**Search among crystals of space group Imm2 that contain arsenic for a target band gap**

This search runs through 12 crystals of space group Imm2 that contain arsenic one at a time, calculating the band gap with HSE06@PBE in GPAW, until one gives 1.12 eV within 0.05 eV. All calculations start from structures relaxed earlier with PBE.

Known beforehand for all candidates is the mean atomic mass, given here:

```
candidate    mean atomic mass (u)
Al5As4P                     46.56
Al2Ga2InAs5                 68.28
Al2BAs2P                    40.93
Al4GaAs5                    55.23
Ga3As2P                     65.00
GaB2As3                     52.68
Al2InSbAs2                  73.40
In5AsP4                     77.29
Al5AsP4                     33.37
Ga5AsP4                     54.74
Al3As2P                     43.63
Al7As6P                     47.81
```

Previous results on crystals of space group Imm2 that contain arsenic indicate that the band gap is mostly smaller when the mean atomic mass is higher. This trend directs the search.

Run 1: Al5AsP4, with a band gap of 2.20 eV.

The value is too high. The candidate Al4GaAs5 has a higher mean atomic mass, 55.23 u, and its result is 2.10 eV.

This is too high, so the next candidate has a higher mean atomic mass: In5AsP4, with 77.29 u. It gives 0.83 eV.

A straight line through the two latest results gives a mean atomic mass of about 72.25 u. Al2InSbAs2 comes nearest with 73.40 u, and its result is 0.91 eV.

Linear estimate from the last two results: a mean atomic mass of about 63.19 u. The closest remaining candidate is Ga3As2P, at 65.00 u. Result: 1.34 eV.

Fitting a straight line to the last two points places the target near a mean atomic mass of 69.30 u. Al2Ga2InAs5, with 68.28 u, is nearest among those left and yields 1.13 eV.

The crystal meets the criterion, so no further candidate is needed. Total: six runs.